**A search for a wanted elastic constant C11 among crystals of the CsCl type**

We search 9 crystals of the CsCl type for one with an elastic constant C11 of 55.48 GPa. A deviation of up to 10.00 GPa is accepted. Each candidate is calculated in turn with PET-MAD-S 1.6 in UPET. We already have the mean nearest-neighbour distance of each candidate from earlier calculations. The values are as follows.

```
candidate  mean nearest-neighbour distance (Å)
TlCl                                     3.325
ZrOs                                     2.834
YHg                                      3.218
LiAu                                     2.691
KBr                                      3.451
TiRu                                     2.662
TiOs                                     2.675
ScCd                                     3.059
HfOs                                     2.810
```

Among crystals of the CsCl type, a larger mean nearest-neighbour distance mostly goes with a lower elastic constant C11. Earlier results show this. We use it to choose the next candidate.

The search begins with HfOs, which gives 406.53 GPa.

The result is too high. The search moves to a larger mean nearest-neighbour distance. The next candidate is KBr, at 3.451 Å. It yields 42.09 GPa.

The result is too low. The search moves to a smaller mean nearest-neighbour distance. The next candidate is TlCl, at 3.325 Å. It yields 45.64 GPa.

This value is close enough to 55.48 GPa. The search is complete after three runs.